C (diamond): the thickness of a hydrogen-capped film with (110) faces is sought at which the band gap equals 2.100 eV within 0.020 eV. Runs use PBEsol in VASP. Before these calculations, all structures had been relaxed with PBE. Runs are available only at 5.1, 8.8, 12.6 and 16.4 Å.

The search begins at 8.8 Å, with a result of 2.151 eV. The result exceeds the target, but one point does not fix the direction. Second run at 5.1 Å: 2.381 eV.

The value moved away from the target, so the next run is on the other side, at 12.6 Å. It gives 2.097 eV. The result lies within tolerance. Total: three runs.